# A crystal with the wanted density among crystals of space group R-3m

The target was a density of 7.128 g/cm³, within 0.200 g/cm³. The candidates were 11 crystals of space group R-3m. I calculated one at a time, with MACE-MPA-0 in MACE 0.3.16. These are the known mean atomic masses of the candidates:

| candidate | mean atomic mass (u) |
|---|---|
| MgZn4O5 | 36.6 |
| AuPO2 | 65.0 |
| Zr2HfGeO8 | 46.8 |
| Ti4FeNiIr2 | 86.3 |
| Ir4SiGe | 144.9 |
| TaNb2CrN4 | 59.3 |
| Hg2SeS | 128.1 |
| TaNb | 136.9 |
| TiTaNb2N4 | 58.8 |
| LiAg3O2 | 60.4 |
| Zr2Hf2TiN5 | 65.7 |

I chose by mean atomic mass. In earlier results for crystals of space group R-3m, crystals with a higher mean atomic mass mostly have a higher density.

First up was Hg2SeS. The result was 9.142 g/cm³. Too high. Next was Ti4FeNiIr2, with a lower mean atomic mass of 86.3 u. The result was 9.947 g/cm³. That didn't follow the rule. The result for Ti4FeNiIr2 moved away from the target, so more than mean atomic mass matters here. I kept going. To bring the value down, the next candidate is Zr2HfGeO8, whose mean atomic mass is lower at 46.8 u. The result is 7.210 g/cm³. This one fits, so I stopped here.